Using GPAW 26.7.0 with PBE, we search for the biaxial strain in the (001) plane at which the volume per atom of Co3NiSi8 (I4/mmm) equals 12.87 Å³ within 0.02 Å³. Calculations are possible at -2, -1, 0, +1 and +2 %, but not at any setting in between.

The first calculation is made at +2 % and gives 13.20 Å³. Our value is too high. It is known that stretching a crystal usually gives it more volume, so the search continues with 0 %. This gives 12.98 Å³.

A straight line through the last two runs reaches the target at about −1.0 %. The nearest available setting is −1 %, which gives 12.88 Å³. That is within the tolerance, so the search finishes after three runs.